# A target maximum zone-centre phonon frequency without LO shift among crystals that contain lithium

Calculations with MACE-MPA-0 in MACE 0.3.16 are run on one candidate at a time to find which of 9 crystals that contain lithium has a maximum zone-centre phonon frequency without LO shift of 578.3 cm⁻¹, within 20.0 cm⁻¹.

Earlier calculations supply the volume per atom for the candidates, tabulated here.

```
candidate     structure  volume per atom (Å³)
Li2NbOsN6           R-3                  12.3
Na3LiCl4          P-43m                  28.4
Li3FeN2            Ibam                   9.3
NaLiAl2O4        C222_1                  12.0
Li3AlGa2O6        P-31m                   9.1
LiAg2             P-62m                  16.9
LiIn2Sn         Heusler                  25.6
CaLi4HgSn2         R-3m                  21.0
SrLi8MgB4O12       P2/m                  10.2
```

Among crystals that contain lithium, a larger volume per atom has mostly gone with a lower maximum zone-centre phonon frequency without LO shift in earlier results. The choice follows this.

Candidate one is LiAg2: 311.3 cm⁻¹.

Too low, so the search moves to a smaller volume per atom and takes NaLiAl2O4, with 12.0 Å³. The result is 839.6 cm⁻¹.

A linear estimate from the last two results places the target near a volume per atom of 14.4 Å³. The closest remaining candidate is Li2NbOsN6, at 12.3 Å³, which gives 814.1 cm⁻¹.

Search closed without a match. On the results so far and the rule guiding the search, the wanted crystal should have a volume per atom between 12.3 Å³ and 16.9 Å³, but none of the untried candidates falls within that range. The nearest result was that of Li2NbOsN6, at 814.1 cm⁻¹.